**Choice of biaxial strain in the (10-10) plane for a required volume per atom in ScTlS2 (P6_3/mmc)**

Task: find the biaxial strain in the (10-10) plane at which the volume per atom of ScTlS2 (P6_3/mmc) reaches 23.201 Å³, within 0.060 Å³. Calculations use PBE in CP2K. Runs are possible at -1.2, 0, +1.2 and +2.4 % only.

First run, at +2.4 %: 24.327 Å³. Current result: too high. From physics, stretching a crystal usually gives it more volume. So the search moves to +1.2 %. Result: 23.927 Å³.

By a straight line through the last two results, the target lies at about −1.0 %. Closest setting: −1.2 %. It gives 23.160 Å³. This falls within the tolerance, and the search is done.